Target: a mean nearest-neighbour distance of 1.5604 Å ± 0.0200 Å for BN (wurtzite). The setting varied is share of N replaced by P, and each run is a PBE calculation in SIESTA. The available settings are limited to 0, 16.7, 66.7, 83.3 and 100 %.

Run 1 is at 16.7 % and gives 1.6242 Å. The value is above the target. With only one point the direction is unclear, so 0 % is tried next, giving 1.5722 Å. The value is accepted, being within the tolerance, and the search ends.